The task was to determine the biaxial strain in the (001) plane that brings the in-plane stress of Sc3AlGaN5 (I4mm) to 2.8 GPa within 0.6 GPa. I used MACE-MPA-0+D3(BJ) in MACE for this. As it stands, we can compute results at -1.5, -0.75, +0.75 and +1.5 % and at no other settings.

The calculation at +1.5 %, the first of the series, gave 5.2 GPa.
With the result too high, I relied on the fact that more stretching needs more tensile stress. That points towards +0.75 %, which gave 2.7 GPa.
With this result the target is met within the tolerance, after two runs.
Between the runs, exactly 2.8 GPa would lie at about +0.780 %, by interpolation.